We look for the pressure that brings the Fermi velocity of AlNiRu2 (Heusler) to 2.84 ×10⁵ m/s, allowing a deviation of 0.01 ×10⁵ m/s. The runs are PBE calculations carried out in CP2K. The geometries were taken from an earlier relaxation with PBEsol, a method different from the one used here. Calculations are available only at 0, 2, 4, 6 and 8 GPa, so the answer has to be chosen from among these settings.

The first run, at 0 GPa, gives 2.75 ×10⁵ m/s. We started at one end of the available settings, and the value there is too low. Only the settings on the opposite side can help, so the next run uses 4 GPa and yields 2.79 ×10⁵ m/s. Drawing a straight line through the last two results, we expect the target near 9.0 GPa. We therefore run at 8 GPa, the closest available setting, and obtain 2.84 ×10⁵ m/s. That is the answer: 8 GPa, with a value of 2.84 ×10⁵ m/s, meets the target of 2.84 ×10⁵ m/s, found after three runs.